**A crystal with a set formation energy, chosen from crystals of space group Immm**

The formation energy of 14 crystals of space group Immm is calculated one by one with SevenNet-0 in SevenNet until one comes within 0.080 eV/atom of −1.954 eV/atom. The table below collects the mean nearest-neighbour distance of the candidates, as found in earlier calculations.

```
candidate   mean nearest-neighbour distance (Å)
TiGe3O8                                   1.910
ZrHf2Nb2N5                                2.209
Sc4InN5                                   2.249
Hf2GeO6                                   2.129
ZrTi2O6                                   2.085
Ba2SrCaO8                                 1.881
HfSi2SnO8                                 1.853
Sc4AlN5                                   2.172
Si3PbO8                                   1.822
TaNb2C3                                   2.238
Sc4GaN5                                   2.204
Li2Ag2SO                                  2.124
TiSi3O8                                   1.798
TiNb2C3                                   2.213
```

Among crystals of space group Immm, a larger mean nearest-neighbour distance has mostly gone with a higher formation energy in earlier results, and the search uses this as a guide. The first candidate is TiNb2C3, and its formation energy comes out as −0.682 eV/atom. The result is too high. Turning to a smaller mean nearest-neighbour distance, the next candidate is TiGe3O8 (1.910 Å), which gives −1.984 eV/atom. With this, the search has found the crystal it was looking for after two runs.